The task is to find which of 11 crystals that contain phosphorus has a formation energy of −0.479 eV/atom, within 0.020 eV/atom. We shall calculate the formation energy with PBEsol+D3(BJ) in SIESTA 5.4.2, taking one candidate after another. The table below lists the volume per atom of each candidate, taken from earlier calculations.

```
candidate  structure  volume per atom (Å³)
Ga3As2P         Imm2                 21.62
Al5As2P3         R3m                 21.17
Ca3P2O8         R-3m                 10.99
Zn2PBr          P3m1                 22.47
In5As2P3         R3m                 26.22
In4SbAs2P       Amm2                 28.66
In3BP4         P-43m                 21.02
In3AsPN         Imm2                 22.30
Al3GaP4        P-43m                 20.12
In4BiSbP2       Pmm2                 30.01
GaIn3P4        P-43m                 23.78
```

Among crystals that contain phosphorus, a larger volume per atom has mostly gone with a higher formation energy in earlier results, and this helps us decide what to try next.

The search starts with In4BiSbP2, for which we obtain 0.025 eV/atom.

Since the value is too high, we look for a smaller volume per atom. In5As2P3 has 26.22 Å³, and its result is −0.143 eV/atom.

A straight line through the last two results puts the target at a volume per atom of about 18.64 Å³. Of the crystals left, Al3GaP4 comes nearest, with 20.12 Å³, and it gives −0.465 eV/atom.

This is within the tolerance, so this crystal is the one we were looking for.